This section describes a search: at which biaxial strain in its plane does the electron affinity of PbSeO3 (single layer) come to 2.30 eV, within 0.01 eV? The calculations were done with PBEsol, using VASP. Only the settings -0.75, 0, +0.75 and +1.5 % can be computed, and the search is restricted to these values.

Our starting point is 0 %, which gives 2.26 eV. Since the result is too low and the direction is not yet known, a second run follows at +0.75 %, giving 2.31 eV. Since this is within the tolerance, we stop here. An interpolation between the runs suggests that exactly 2.30 eV lies at about +0.600 %.